**A target bulk modulus among crystals that contain magnesium**

The aim is to find, among 8 crystals that contain magnesium, a crystal whose bulk modulus comes to 31.1 GPa within 4.0 GPa. The bulk modulus of one candidate at a time is calculated with PW91 in SIESTA.

Earlier calculations supply the mean nearest-neighbour distance of the candidates, and the table below gathers these values.

```
candidate    structure  mean nearest-neighbour distance (Å)
MgGeN2            P3m1                                 1.91
MgAg         CsCl type                                 2.88
MgO        zinc blende                                 2.01
MgGeN2             R3m                                 1.91
MgSnN2            P3m1                                 2.08
KMgSb           P4/nmm                                 3.18
MgHg2N2          P-3m1                                 2.33
KMgAs           P4/nmm                                 3.00
```

In earlier results for crystals that contain magnesium, a lower bulk modulus mostly appears together with a larger mean nearest-neighbour distance, and the search used this relation to decide which candidates to calculate.

The search begins with MgGeN2 (R3m), and the calculation gives 121.0 GPa.

To bring the value down, the search turns to KMgAs, which has a larger mean nearest-neighbour distance of 3.00 Å. Its result is 26.9 GPa.

Drawing a straight line through the two most recent results places the target near a mean nearest-neighbour distance of 2.95 Å. The nearest remaining candidate is MgAg (2.88 Å), which yields 66.9 GPa.

For this search, the expected mean nearest-neighbour distance lay between 2.88 Å and 3.00 Å, as indicated by the results so far and by the rule used to choose candidates. Since no untried candidate has a mean nearest-neighbour distance in that window, the search was ended there. The closest value came from KMgAs, at 26.9 GPa.